# Screening crystals that contain aluminium for a target band gap

Among 13 crystals that contain aluminium, we look for one whose band gap lies within 0.2 eV of 1.8 eV. The calculations use Quantum ESPRESSO at the BLYP level, one candidate at a time. Before these calculations, all structures had been relaxed with PBE. Below, the candidates are listed together with their mean atomic mass, which is known beforehand.

```
candidate    structure  mean atomic mass (u)
TiAl3           I4/mmm                    32
ScAl2InO6           R3                    31
ScAlGaN3          Imm2                    31
YAlSi2O7          C2/m                    26
ScAlO3            Pnma                    24
TiAl2Ni           P3m1                    40
YAlN2         I4_1/amd                    36
Sc2AlBi3         P-6m2                   124
Al3SbAs2          Imm2                    59
TiAlBi2O6       P4/mmm                    59
Y2AlBN4             Cm                    34
Al2InN3           P3m1                    35
Al2GaB3P3N3       P31m                    24
```

Earlier results for crystals that contain aluminium show that those with a higher mean atomic mass mostly have a smaller band gap, and this guides the choice of the next candidate. The search starts with ScAl2InO6. Its band gap comes out at 3.4 eV. Too high. The next choice is Al3SbAs2, whose mean atomic mass of 59 u is higher, and it yields 1.3 eV. As the value falls short of the target, a crystal with a lower mean atomic mass is chosen next. This is TiAl2Ni, at 40 u, and the result is 0.0 eV. Against the rule of thumb, TiAl2Ni takes the value further from the target. Clearly the mean atomic mass is not all that matters, and the search goes on. Since the value is too low, Y2AlBN4 is tried next because of its lower mean atomic mass of 34 u. Its result is 2.0 eV. With this result inside the tolerance, the crystal sought has been found.